We searched 12 films with (010) faces that contain tungsten for a surface energy of 2.49 J/m² (tolerance 0.07 J/m²), calculating one candidate after another with PBE in CP2K. The mean nearest-neighbour distance of each candidate is already known from earlier calculations:

| candidate | crystal structure | film | mean nearest-neighbour distance (Å) |
|---|---|---|---|
| CoWP(010) | Pnma | 7.5 Å | 2.293 |
| NbWSi4(010) | P2_1/m | 6.9 Å | 2.579 |
| WP2(010) | Cmc2_1 | 22.2 Å | 2.286 |
| NbWO4(010) | Cmmm | 10.6 Å | 1.964 |
| TaWN2(010) | Pmc2_1 | 5.8 Å | 2.113 |
| WMoO4(010) | Cmmm | 14.0 Å | 1.958 |
| WMoSi2Ge2(010) | Amm2 | 4.6 Å | 2.546 |
| WMo2(010) | Fmmm | 4.5 Å | 2.578 |
| TiWO4(010) | Cmmm | 13.7 Å | 1.953 |
| NiPtW(010) | Imm2 | 9.4 Å | 2.613 |
| WMo(010) | Imma | 4.4 Å | 2.581 |
| TaAgW3(010) | Cm | 6.8 Å | 2.684 |

The choice is guided by earlier results for films with (010) faces that contain tungsten: in these, a larger mean nearest-neighbour distance usually comes with a higher surface energy.

The first candidate is WMoSi2Ge2(010), with a surface energy of 1.82 J/m². The result is below the target, so we moved to TaAgW3(010), whose mean nearest-neighbour distance is larger at 2.684 Å. It gives 2.52 J/m². That identifies the crystal sought, and no further candidates are needed.